Finding the thickness of a film with (11-20) faces that gives MgO (wurtzite) a target minimum direct gap

At which thickness of a film with (11-20) faces does the minimum direct gap of MgO (wurtzite) reach 3.77 eV, within 0.02 eV? We answer this with r2SCAN calculations in VASP. The available settings are 5, 6.6, 8.3 and 9.9 Å. No other settings can be run.

We start at 6.6 Å. The result is 3.70 eV.

The result falls short of the target. With one point the direction is unknown, so we try 9.9 Å, which gives 3.78 eV.

The target is met within the tolerance, and the search is complete.